The goal is a minimum direct gap of 1.49 eV, within 0.10 eV, found among 15 crystals that contain gallium. The minimum direct gap of each candidate is calculated in turn with G0W0@LDA in ABINIT. All structures had been relaxed with PBE before these calculations. For guidance, here is the known mean atomic mass of each candidate.

```
candidate          mean atomic mass (u)
Al2GaN3 (P3m1)                       28
GaInP2 (P3m1)                        62
GaP (zinc blende)                    50
GaP (wurtzite)                       50
GaInN2 (P3m1)                        53
SrGaSiH (P3m1)                       47
LiGaC (P6_3/mmc)                     30
Ga3As2P (P3m1)                       65
AlGaInP3 (P3m1)                      51
YScGaN3 (P3m1)                       41
Ga2CS (P3m1)                         46
Sc2GaN3 (P-3m1)                      34
GaAlN2 (P3m1)                        31
Ga2AsP (R3m)                         61
GaInP2 (P-4m2)                       62
```

Among crystals that contain gallium, a higher mean atomic mass has mostly gone with a smaller minimum direct gap in earlier results. That guides the choice here.

The first candidate is YScGaN3. Its minimum direct gap comes out at 2.81 eV.

The last result sits above the target. Next comes GaInN2, with its higher mean atomic mass of 53 u, and it gives 0.82 eV.

That is too low, so next is a crystal with a lower mean atomic mass. This is Ga2CS, at 46 u, and it gives 1.69 eV.

The linear estimate is a mean atomic mass of about 48 u. SrGaSiH, whose mean atomic mass is 47 u, comes nearest and gives 1.54 eV.

Found it after four runs. The search ends.